The task is to find, among 12 crystals of space group Pmn2_1, one with a maximum zone-centre phonon frequency without LO shift of 174.61 cm⁻¹ within 10.00 cm⁻¹. The maximum zone-centre phonon frequency without LO shift is calculated with MACE-MPA-0 in MACE, candidate by candidate. The mean atomic mass is available for all candidates:

```
candidate  mean atomic mass (u)
ZrPtSi2                      86
ZrHfN                        95
HfPtSi2                     107
FeCoAs2                      66
Mn2GeB                       48
Cs2InAuI6                   134
NiPdGe                       79
TiPtSi2                      75
Ni2SiAs                      55
Ni2SiGe                      55
Ga2AsP                       61
HfNbO4                       56
```

In earlier results for crystals of space group Pmn2_1, the maximum zone-centre phonon frequency without LO shift is mostly lower where the mean atomic mass is higher. This is used to pick candidates. The first calculation, for Ga2AsP, gives 343.08 cm⁻¹. The result is above the target, so the next candidate has a higher mean atomic mass. ZrHfN, at 95 u, gives 463.47 cm⁻¹. Contrary to the rule of thumb, ZrHfN moved the result away from the target. Mean atomic mass alone does not decide it, and we go on. Since the value is too high, we pick Cs2InAuI6, whose mean atomic mass is higher at 134 u. The result is 174.53 cm⁻¹. That matches the target of 174.61 cm⁻¹, so this crystal is the one sought. The search ends after three runs.